Sought is the one among 10 crystals that contain boron whose effective electron mass equals 0.25 mₑ within 0.04 mₑ. Each candidate is calculated in turn with r2SCAN using VASP. The table below lists the band gap of each candidate, taken from earlier calculations.

```
candidate     structure  band gap (eV)
In3BN4             R-3m           0.58
GaB2Sb2As          Imm2           0.57
Al5BN6               R3           5.13
Y2In3BN6             Cm           0.89
K2ScBO4           F-43m           3.59
Al2GaIn2B3P8         Pm           0.68
ScAl2B5As8           Cm           0.40
Na3BS3             C2/c           2.98
SrSc2B2O7           R32           4.92
Sc4AlGa2BN8          P1           1.94
```

Earlier results for crystals that contain boron show that those with a larger band gap mostly also have a larger effective electron mass. This guides the choice of candidates.

Starting with Na3BS3, the calculation gives 1.60 mₑ. For GaB2Sb2As, chosen for its smaller band gap of 0.57 eV after a result that was too high, the calculation gives 0.31 mₑ. From a linear estimate through the last two results, the target lies near a band gap of 0.46 eV. The closest remaining candidate is ScAl2B5As8, at 0.40 eV, which gives 0.26 mₑ. Since the result falls within the tolerance of the target, this crystal is the answer and the search ends.